### Finding the share of O replaced by N that gives RuWO5 (Amm2) a chosen lattice parameter c

The lattice parameter c of RuWO5 (Amm2) is to be brought to 12.491 Å, within 0.010 Å, by a suitable choice of share of O replaced by N. The calculations use PBEsol in VASP. Calculations can be run only at the settings 0, 5, 10 and 20 %, so the answer has to be taken from among these values.

The first run, at 5 %, gives 12.337 Å. This is too low. With only one run, the direction is not yet known, so a second run is made at 0 %. It gives 12.292 Å.

A straight line through the last two runs reaches the target at about 22.1 %. The nearest available setting is 20 %, which gives 12.488 Å. This is close enough to the target to fall within the tolerance, and the search finishes with three runs.